For Co2SiO4 (spinel), I searched for the biaxial strain in the (110) plane that gives a density of 4.95 g/cm³ within 0.01 g/cm³, using PET-OMat-S in UPET 0.3.1. There are no runs outside 0, +0.8, +1.6 and +2.4 %, so intermediate settings cannot be checked.

A first run at 0 % yields 5.07 g/cm³. The last value is too high, and stretching a crystal usually lowers its density. The next setting is therefore +0.8 %, with a result of 5.02 g/cm³.

The last two runs, joined by a straight line, reach the target at roughly +1.92 %. At +1.6 %, the nearest possible setting, the result is 4.97 g/cm³. Not far enough yet, so further along at +2.4 %. Result: 4.92 g/cm³. The search ends without a setting inside the tolerance. 4.95 g/cm³ lies between the results of the neighbouring settings +1.6 % and +2.4 %. Of the two, +1.6 % is closer, with 4.97 g/cm³. Drawing a straight line between both results gives about +1.92 % at the target.